## Adjusting share of Ge replaced by C to reach a set mean nearest-neighbour distance for Si3Ge2 (Cm)

At which share of Ge replaced by C does the mean nearest-neighbour distance of Si3Ge2 (Cm) reach 1.888 Å, within 0.030 Å? This is answered with PBEsol calculations in GPAW. The accessible settings are limited to 0, 25, 50, 75 and 100 %, and no intermediate values can be run.

The first run, at 25 %, gives 2.200 Å.

Too high so far. With only one run the direction is unknown, so 0 % is tried next and gives 2.375 Å.

From a linear estimate through the last two runs, the target lies near 70 %. The run at 75 %, the closest available, gives 1.899 Å.

Here the result falls within the tolerance, which concludes the search.